At which pressure does MnFeNiPt (Cmmm) have a lattice parameter c of 2.5963 Å, within 0.0008 Å? To be answered by PET-OMat-S calculations in UPET. Runs are available only at 0, 1.5, 3 and 4.5 GPa.

The first calculation, at 0 GPa, gives 2.6138 Å. 1.5 GPa was chosen next because pressure usually shortens the lattice parameters and the value so far is too high. It gives 2.6077 Å.

From a linear fit to the last two runs, target near 4.3 GPa. Closest setting 4.5 GPa gives 2.5968 Å. The result is close enough to 2.5963 Å. Search ends.

Table of runs, in the sequence in which they were carried out:

```
pressure (GPa)   c (Å)
0               2.6138
1.5             2.6077
4.5             2.5968
```